Looking among crystals that contain cadmium for one with a given mean nearest-neighbour distance

Which of these 11 crystals that contain cadmium has a mean nearest-neighbour distance of 2.37 Å, give or take 0.03 Å? One candidate at a time, r2SCAN calculations in the unnamed code answer that. Each candidate's mean atomic mass is already available and listed here.

```
candidate            mean atomic mass (u)
CdCu2GeSe4 (I-42m)                     79
BaNa2CdSb2 (Pmc2_1)                    90
CdSn5Se6 (C2/m)                        98
MgZn2CdTe4 (P-4m2)                     97
Cd2TeSe (R3m)                         108
Cd3HgSe4 (R-3m)                       107
Mg4CdO5 (I4/m)                         29
Zn2CdHgSe4 (R3m)                       95
ZnCd3HgTe5 (Cm)                       124
CdHgSn2S4 (P3m1)                       85
CdSi2SnO7 (C2)                         36
```

The choice is guided by a trend seen in earlier results for crystals that contain cadmium: a higher mean atomic mass mostly goes with a larger mean nearest-neighbour distance. A first run on Cd2TeSe yields 2.70 Å. To bring the value down, CdHgSn2S4 is next, as its mean atomic mass is lower (85 u). The result is 2.68 Å. With the last result too high, CdSi2SnO7 follows (mean atomic mass 36 u, which is lower), and it gives 1.71 Å. From a linear estimate, the target should be near a mean atomic mass of 69 u. Among the remaining crystals, CdCu2GeSe4 (79 u) is closest and gives 2.44 Å. So the search ends without a match. Going by the results so far and the rule that guided the search, the crystal we want should have a mean atomic mass between 36 u and 79 u, but none of the untried candidates lies in that window. The closest I got was CdCu2GeSe4, at 2.44 Å.